# Searching point defects in crystals that contain arsenic for a wanted change in volume per atom

Our candidates are 14 point defects in crystals that contain arsenic. The goal is a change in volume per atom of 1.34 %, within 0.10 %. Each calculation uses PET-OMat-S in UPET 0.3.1 and covers one crystal.

From earlier calculations, each candidate has a known distance to the site's neighbours. The table collects them.

| candidate | crystal structure | defect | mean distance to neighbours (Å) |
|---|---|---|---|
| Ga2InAs2P | Imm2 | 10% S | 2.57 |
| AlGa2As2P | P3m1 | 12.5% Si | 2.42 |
| AlGaSbAs | Pmm2 | 12.5% Se | 2.61 |
| Ta2Nb2AsP3 | Cm | 25% Hf | 2.61 |
| Ir2SbAsS2 | P2_1 | Te-doped, cell of 24 atoms | 2.56 |
| Al5GaAs6 | P3m1 | In-doped, cell of 48 atoms | 2.61 |
| NbSiAs | P4/nmm | Zr-doped, cell of 24 atoms | 2.76 |
| In7As2P5 | R3m | 20% Sn | 2.88 |
| Al3GaInAs5 | R3m | Zn-doped, cell of 40 atoms | 2.45 |
| LaAsO4 | I4_1/a | P-doped, cell of 60 atoms | 1.57 |
| CdSiAs2 | I-42d | 25% Ga | 2.58 |
| Al4SbAs2P | R3m | Si-doped, cell of 32 atoms | 2.43 |
| AlGaAsN | R3m | Fe-doped, cell of 28 atoms | 1.92 |
| BeSiAs2 | I-42d | Ge-doped, cell of 32 atoms | 2.31 |

We can lean on earlier results for point defects in crystals that contain arsenic. In those, crystals with a larger distance to the site's neighbours mostly had a larger change in volume per atom. The choice follows this trend.

1. We begin with AlGaSbAs with 12.5% Se and get −0.98 %.
2. This is too low, so we go to a crystal with a larger distance to the site's neighbours. That is In7As2P5 with 20% Sn, with 2.88 Å. Its result is 4.66 %.
3. The linear estimate from the last two results is a distance to the site's neighbours of about 2.72 Å. Zr-doped NbSiAs, at 2.76 Å, is the nearest one left. Its result is 1.31 %.

That is close enough to 1.34 %. This crystal is the one we wanted.